# Finding a desired surface energy among films that contain cadmium

We search 11 films that contain cadmium for a surface energy of 0.099 J/m². The tolerance is 0.020 J/m². Candidates are calculated one after the other with SevenNet-l3i5 in SevenNet. Earlier calculations provide the following values of mean nearest-neighbour distance.

```
candidate         crystal structure    film  mean nearest-neighbour distance (Å)
Cd2SnF6(100)                 I4/mmm   4.0 Å                                 2.22
CdHg4Te5(100)                 I-4m2   9.4 Å                                 2.81
HfCdO3(001)                    C2/m  14.1 Å                                 2.07
AlInCdO4(11-20)                 R3m   8.3 Å                                 1.99
CaCd2P2(11-20)                P-3m1   8.5 Å                                 2.66
Mg2Cd3Te4Se(010)                 Cm   9.2 Å                                 2.72
Zn4CdSe5(100)                 I-4m2   4.1 Å                                 2.43
ScInCdO4(11-20)                 R3m   8.7 Å                                 2.10
MgZnCd2S2O2(110)               Amm2   3.5 Å                                 2.04
CdSe(11-20)                wurtzite   6.4 Å                                 2.63
ScCd3(0001)                P6_3/mmc   9.6 Å                                 3.02
```

For films that contain cadmium, mean nearest-neighbour distance and surface energy mostly move in opposite directions in earlier results. A larger mean nearest-neighbour distance therefore suggests a lower surface energy.

The search begins with Mg2Cd3Te4Se(010), which gives 0.238 J/m².

Too high, so a crystal with a larger mean nearest-neighbour distance is tried: CdHg4Te5(100), at 2.81 Å, which gives 0.094 J/m².

With 0.094 J/m², CdHg4Te5(100) meets the target.